### Strain along [001] under uniaxial stress needed for a given uniaxial stress in Fe3Mo3Sn2 (Amm2)

Search over strain along [001] under uniaxial stress for Fe3Mo3Sn2 (Amm2). Target uniaxial stress: -2.2 GPa ± 0.4 GPa. Method PBEsol, program GPAW 26.7.0. Runs are possible only at -2.4, -1.2, +1.2 and +2.4 %.

At +2.4 % the result is 3.7 GPa. As more stretching needs more tensile stress, a value that is too high calls for a step toward -1.2 %. That run gives -2.1 GPa. That meets the target of -2.2 GPa within tolerance. Search closed after two runs.